A search was made for the pressure that brought the density of Zr2TiO6 (Immm) to 5.72 g/cm³, within 0.01 g/cm³, using calculations with MACE-MPA-0 in MACE 0.3.16. Only the settings 0, 1.5, 3 and 6 GPa were accessible to the calculations.

The initial setting was 0 GPa, for which 5.58 g/cm³ was obtained. The current value was too low, and because pressure raises the density, the search turned to the side this implied. At 1.5 GPa the result was 5.62 g/cm³. A linear estimate from the last two runs placed the target near 5.2 GPa. The run was made at the closest available setting, 6 GPa, and gave 5.72 g/cm³. This value satisfied the tolerance set for the target, and the search finished after three runs in total.